# Adjustment of biaxial strain in the (0001) plane to meet a volume per atom specification for CrAgTeSe (R3m)

This memo reports a search for the biaxial strain in the (0001) plane at which CrAgTeSe (R3m) has a volume per atom of 23.234 Å³, to within 0.060 Å³. All runs use PBEsol in VASP. Runs are available only at -1.5, 0, +1.5 and +3 %.

Starting at +1.5 % yields 22.801 Å³. Current result: too low. It is known that stretching a crystal usually gives it more volume. That points to +3 %, which gives 23.235 Å³. The result meets the target (23.234 Å³) within tolerance. Search complete.